## Locating a chosen minimum direct gap among crystals of three elements

The search concerns 10 crystals of three elements, and the goal is a minimum direct gap of 3.3 eV, within 0.2 eV. With r2SCAN in VASP 6.6.1, the candidates are calculated one at a time.

As a starting point, the formation energy of each candidate is taken from earlier calculations and shown in the table.

| candidate | formation energy (eV/atom) |
|---|---|
| Y3GaN4 (R-3m) | −1.4926 |
| HfSiO4 (P6_3mc) | −3.3105 |
| GeSnO4 (C2) | −1.5872 |
| Li2TiF6 (P4_2/mnm) | −3.5355 |
| Ga3AlN4 (Cm) | −0.9282 |
| Pb3TeSe2 (C2/c) | −0.6099 |
| GaTlTe2 (I4/mcm) | −0.4569 |
| CsSnBr3 (Pnma) | −1.4706 |
| Ba2PdO3 (Immm) | −2.2429 |
| Pb5Se4S (Immm) | −0.6768 |

Earlier results for crystals of three elements show that those with a higher formation energy mostly have a smaller minimum direct gap. This trend guides the choice of candidates.

For GaTlTe2, the first candidate, the calculation gives 0.9 eV.

With the last value too low, GeSnO4 is taken next, as its formation energy (−1.5872 eV/atom) is lower. The calculation yields 3.2 eV.

The crystal sought is therefore this one, found within the tolerance of the target after two runs.